Adjusting pressure to reach a target density for Mg5PbSe3S3 (Cm)

Which pressure gives Mg5PbSe3S3 (Cm) a density of 3.67 g/cm³, within 0.04 g/cm³? Each run is an MS2 calculation in VASP 6.6.1. Calculations can be done at 0, 2, 4 and 8 GPa only.

Run 1 at 0 GPa yields 3.53 g/cm³. Current value: too low. It is known that pressure raises the density. This points to 2 GPa as the next setting, and it gives 3.67 g/cm³. That lies close enough to the target of 3.67 g/cm³, and the search stops here after two runs.